Looking for the strain along [001] under uniaxial stress that gives Ba2TiSnO6 (P4/mmm) the wanted band gap

Task: tune the strain along [001] under uniaxial stress until Ba2TiSnO6 (P4/mmm) has a band gap of 2.93 eV, within 0.01 eV. All runs are r2SCAN in VASP 6.6.1. The available settings are limited to -1, 0, +1 and +2 %, and the answer must be sought among these.

Starting point −1 %, result 3.00 eV. Since the first run already used an extreme setting and its value was too high, the search can only move one way. 0 % is next and gives 2.97 eV. From a straight line through the two latest results, the target should be near +1.3 %. At +1 %, the closest option, the result is 2.93 eV. Close enough to 2.93 eV, so we're done.